The aim here is to find the share of Ba replaced by Sr at which the lattice parameter a of Ba3ZrTi2O9 (P-3m1) comes to 5.7522 Å, within 0.0080 Å. Each step is a MACE-MPA-0+D3(BJ) calculation run in MACE. Calculations are available only at 0, 33.3, 66.7 and 100 %, so the answer has to be one of these settings.

At 0 %, the starting point, the result is 5.7666 Å.

Starting from the end of the range gave a value that was too high. That leaves settings on one side only. With 33.3 % the result is 5.7286 Å.

Neither 0 % nor 33.3 % gives a result within the tolerance, although 5.7522 Å lies between their results and the two are adjacent settings. The best we can report is 0 %, with 5.7666 Å. A linear estimate places the target near 13 %.